Searching among crystals of space group R-3m that contain oxygen for a given minimum direct gap

This section searches 10 crystals of space group R-3m that contain oxygen for a crystal with a minimum direct gap of 2.1 eV, to within 0.1 eV. Each candidate in turn is calculated in VASP with HSE06. Relaxation of the crystal structures had been carried out with PBE before the present calculations. As a guide, the known mean atomic mass of each candidate is collected in the table that follows.

```
candidate    mean atomic mass (u)
HfSiO4                       45.1
Cs2O                         93.9
BaNb2Bi2O11                  57.3
Li2NbCo3O8                   29.4
InAgO2                       63.7
InCuO2                       52.6
Cs2Ga2SO3                    60.7
AlAuO2                       64.0
MgZnO2                       30.4
AlAgO2                       41.7
```

In the search that follows, one guide is the trend seen earlier for crystals of space group R-3m that contain oxygen: where the mean atomic mass is higher, the minimum direct gap is mostly smaller.

We begin with Li2NbCo3O8, which gives 3.6 eV. Above the target as it is, this result calls for a crystal with a higher mean atomic mass. The choice falls on InCuO2, with 52.6 u, which gives 2.4 eV. According to a straight line through the two most recent results, the target corresponds to a mean atomic mass of about 58.4 u. Of the crystals not yet calculated, BaNb2Bi2O11, with 57.3 u, lies nearest, and it gives 2.2 eV. Since this falls within the tolerance, the search is complete and this crystal is the answer.